Target: a band gap of 1.852 eV for GaP (zinc blende), to within 0.020 eV, by varying the biaxial strain in the (001) plane. Calculations were done with G0W0@PBE in VASP. The crystal structures had been relaxed beforehand with PBEsol. The settings open to us are limited to -2.25, -1.5, -0.75 and 0 %.

At -1.5 % the result is 1.902 eV. That is too high, and one run does not show which way to go, so we tried -2.25 % next, which gives 1.817 eV. The search ends without a match. The results for -2.25 % and -1.5 %, which are neighbours, bracket 1.852 eV, yet both fall outside the tolerance. -2.25 % comes closest with 1.817 eV. Linear interpolation puts the target at about -1.94 %.